This search asks at which biaxial strain in its plane BiSb3Te4Se2 (single layer) reaches a band gap of 0.59 eV, within 0.01 eV. CP2K with PBE+D3(BJ) supplies the values. PBE provides the relaxed crystal structures that these calculations start from. The available runs use -0.5, 0, +0.5 and +1 %, and nothing lies in between.

Starting at 0 %, we find 0.68 eV.

We need a second point, because the value is too high and one run does not show the way. At +0.5 % we get 0.63 eV.

A linear estimate gives about +0.90 %. Since +1 % is the nearest available setting, we run it and get 0.59 eV.

This meets the target of 0.59 eV within the tolerance, after three runs in total.